The question here is at which pressure the elastic constant C11 of KH (rock salt) comes within 2.0 GPa of 46.9 GPa. I answered it with PBEsol calculations in Quantum ESPRESSO. The answer has to come from runs at 0, 1.5, 3 and 6 GPa, as I cannot run at any other setting.

My first run was at 0 GPa, and the result is 33.6 GPa. My first run used a setting at one end of the range, and its value came out too low. That leaves only the settings on one side, so I ran 1.5 GPa next. It gives 46.7 GPa. With this result the search is finished, after two runs in total.